The runs below search 9 crystals of two elements for one whose density is 9.335 g/cm³, allowing 0.200 g/cm³ either way. Each run covers one candidate and uses r2SCAN+D4 in VASP.

The search uses the mean atomic mass of each candidate, already known and given in this table.

```
candidate           mean atomic mass (u)
Y2Ge3 (P-6m2)                       79.1
ZrC (rock salt)                     51.6
Al2O3 (P-6m2)                       20.4
NbRu (P4/mmm)                       97.0
PtS2 (CdI2 type)                    86.4
SnO2 (Pnnm)                         50.2
PtSe2 (CdI2 type)                  117.7
GaAs (zinc blende)                  72.3
MoTe2 (P6_3/mmc)                   117.0
```

Within crystals of two elements, previous results show a link between the two properties: a higher mean atomic mass mostly means a higher density. The next candidate is chosen with this in mind. The search starts with GaAs, whose density turns out to be 5.346 g/cm³. The last result is too low, so a crystal with a higher mean atomic mass is next: PtSe2, whose mean atomic mass is 117.7 u. It gives 9.208 g/cm³. This is the crystal that was looked for, found after two runs.